**LiF (rock salt): adjusting share of Li replaced by Cs to reach a set maximum zone-centre vibration frequency**

We looked for the share of Li replaced by Cs at which LiF (rock salt) has a maximum zone-centre vibration frequency of 204.3 cm⁻¹, to within 20.0 cm⁻¹, using PET-OMAD-S in UPET 0.3.1. The possible settings were 0, 25, 75 and 100 %, and runs were restricted to these.

A first run was made at 25 % and gave 399.2 cm⁻¹. The value was above the target. Since the direction was not yet known, we tried 0 % next and got 471.7 cm⁻¹. A linear estimate from the last two runs gave about 92 %. At 100 %, the nearest available setting, the result was 141.9 cm⁻¹. Following a straight line through the last two points, the target should be reached near 81 %. We used 75 %, the nearest available setting, and obtained 200.2 cm⁻¹. This was within the tolerance, so the search ended after four runs.